**Searching crystals that contain gallium for a target shear modulus**

Here 11 crystals that contain gallium are searched for a shear modulus of 122.72 GPa, within 3.00 GPa, with one candidate at a time calculated by r2SCAN in VASP. For each candidate, earlier calculations give the volume per atom shown in the table.

| candidate | volume per atom (Å³) |
|---|---|
| Al2GaBiAs2 (P3m1) | 25.7 |
| AlGaAsP (I2_12_12_1) | 21.5 |
| Ga3SbAs2 (I-4m2) | 24.7 |
| GaTlSb2 (P-4m2) | 32.9 |
| AlGa4As5 (I-4) | 22.8 |
| GaAlN2 (Cm) | 10.9 |
| Al3GaFe2 (C2) | 12.5 |
| Ga3SbAs2 (P3m1) | 24.8 |
| CsGaCl3 (cubic perovskite) | 27.2 |
| Al2GaSb3 (P3m1) | 29.3 |
| Al2GaAg3S6 (P31m) | 18.5 |

Earlier results for crystals that contain gallium show that those with a larger volume per atom mostly have a lower shear modulus, which guides the choice among these candidates. Calculated first, Ga3SbAs2 (I-4m2) gives 40.79 GPa. Next, because the value is too low, comes GaAlN2, whose volume per atom of 10.9 Å³ is smaller. Its result is 121.05 GPa. Since this is within the tolerance of the target value, this crystal is the one that was looked for, found after two runs.